Problem: which of 9 crystals of space group P4mm has a maximum zone-centre phonon frequency without LO shift of 207 cm⁻¹, within 20 cm⁻¹? I calculate the maximum zone-centre phonon frequency without LO shift with r2SCAN in the unnamed plane-wave code, one candidate at a time.

For each candidate I already know the volume per atom from earlier calculations:

| candidate | volume per atom (Å³) |
|---|---|
| TiTaAlRh | 15.772 |
| PtRhRu2 | 13.992 |
| Al3CoNiPt | 12.463 |
| SrTiO3 | 11.951 |
| PtRhIr2 | 14.358 |
| CuAgIrRu | 14.166 |
| MgTiO3 | 12.400 |
| CaTiO3 | 11.740 |
| BaTiO3 | 12.985 |

Among crystals of space group P4mm, a larger volume per atom has mostly gone with a lower maximum zone-centre phonon frequency without LO shift in earlier results, and this guides my choice.

My first choice is SrTiO3, which gives 551 cm⁻¹. The value is too high, so the next candidate is PtRhRu2, with a larger volume per atom of 13.992 Å³. It yields 221 cm⁻¹. That matches the target of 207 cm⁻¹ within the tolerance, so I stop here.